The target was a density of states near the Fermi level of 1.067 states/eV per atom for Fe2BiP (P-6m2), within 0.010 states/eV per atom, reached by varying the pressure. The calculations used PBEsol in VASP 6.6.1. The geometries came from an earlier relaxation with PBE. Runs were possible only at 0, 2.5, 5 and 7.5 GPa.

The first run, at 0 GPa, gave 1.262 states/eV per atom.

An initial value above the target, obtained at the limit of the range, left settings on only one side to try. Next was 2.5 GPa: 1.167 states/eV per atom.

A straight line through the last two runs reached the target at about 5.1 GPa. The nearest available setting, 5 GPa, gave 1.113 states/eV per atom.

A linear estimate from the last two runs put the target near 7.1 GPa. The run at 7.5 GPa, the closest setting available, gave 1.071 states/eV per atom.

This was within the tolerance, and the search for 1.067 states/eV per atom ended after four runs.